Finding the share of Pt replaced by Pd for a target density of states near the Fermi level in PtAs2 (Pa-3)

The workflow varies the share of Pt replaced by Pd for PtAs2 (Pa-3). It stops when the calculated density of states near the Fermi level is within 0.01 states/eV per atom of 0.11 states/eV per atom. All runs use PBEsol in GPAW 26.7.0. The available settings are limited to 25, 50, 75 and 100 %.

At 50 %, the first run gives 0.15 states/eV per atom. The value is too high. One run is not enough to know which way to go. A second run at 75 % provides this. It gives 0.19 states/eV per atom.

A linear estimate from the last two runs puts the target near 25 %. The closest setting that can be used is 25 %. It gives 0.11 states/eV per atom. The result is close enough to the target. The search finishes after three runs.

Each run of the workflow has one row in the table below. The rows keep the order of the runs.

| share replaced (%) | DOS within 0.4 eV of the Fermi level (states/eV per atom) |
|---|---|
| 50 | 0.15 |
| 75 | 0.19 |
| 25 | 0.11 |